Which pressure gives Al6CuRu2 (C2/m) the volume per atom I wanted

To find the pressure that brings the volume per atom of Al6CuRu2 (C2/m) to 12.939 Å³ (within 0.040 Å³), I ran a series of PET-OMAD-S calculations in UPET. Keep in mind that I can only compute at 0, 2.5, 5 and 10 GPa.

I started at 0 GPa and got 13.808 Å³.
At this point the value is too high. Since pressure lowers the volume per atom, I moved to 2.5 GPa, which gave 13.559 Å³.
A linear estimate from the last two runs gives roughly 8.7 GPa, so the next run was at 10 GPa, the closest I can do, with 12.957 Å³.
That is within the tolerance, so I stopped there.